The aim is to find the biaxial strain in the (001) plane at which NaLiSe (half-Heusler) has a minimum direct gap of 4.17 eV, to within 0.01 eV. The runs use G0W0@PBE in VASP. Before these calculations, the structures were relaxed with PBE. Only the settings -2.25, -1.5, -0.75 and 0 % are available, so the search is limited to these values.

The search opens with a run at 0 %, which gives 4.09 eV. The value from the first run, made at the extreme setting, is too low. With only one direction left, we take −1.5 % next. The result is 4.14 eV.

A straight line through the last two runs reaches the target at about −2.40 %. The nearest available setting is −2.25 %, which gives 4.17 eV. The value lies within the tolerance of the target, so no further runs are needed.